Adjusting the pressure to give SrTe (rock salt) a chosen longitudinal speed of sound

For SrTe (rock salt), the task is to find the pressure at which the longitudinal speed of sound comes to 3.688 km/s, give or take 0.010 km/s. The runs were done with PBEsol in Quantum ESPRESSO. Since the calculations can only be done at 0, 0.5, 1 and 2 GPa, the question really comes down to which of these settings gets closest.

A first run at 2 GPa gives 3.830 km/s. Starting at an extreme setting has a useful consequence here: the value was too high, so every remaining candidate lies on the same side. The next run used 0.5 GPa and returned 3.684 km/s.

Since this is within the tolerance, the search is finished, with two runs in total. Exactly 3.688 km/s would lie at about 0.541 GPa, judging by interpolation between the runs.